# The band gap of crystals of space group P-4m2 that contain selenium: selection of a crystal with the wanted value

Which of 9 crystals of space group P-4m2 that contain selenium has a band gap of 1.7 eV, within 0.1 eV? Candidates are calculated one after another with WC in FLEUR MaX-R8.1. The crystal structures were relaxed with r2SCAN before these calculations. Known values of the mean atomic mass for all candidates are as follows.

| candidate | mean atomic mass (u) |
|---|---|
| InCuSe2 | 84 |
| MgCdSe2 | 74 |
| HgCdSe2 | 118 |
| MgZnSe2 | 62 |
| InAuSe2 | 117 |
| Cd2TeSe | 108 |
| MnBeSe2 | 55 |
| Zn2SeS | 60 |
| Mg2SeS | 40 |

Among crystals of space group P-4m2 that contain selenium, a higher mean atomic mass has mostly been found together with a smaller band gap in earlier calculations, and the search is guided accordingly.

1. First, HgCdSe2 is calculated. Its band gap is 0.0 eV.
2. Since the value is too low, MgZnSe2 is calculated next for its lower mean atomic mass of 62 u. The result is 1.7 eV.

The crystal sought is thus identified after two runs.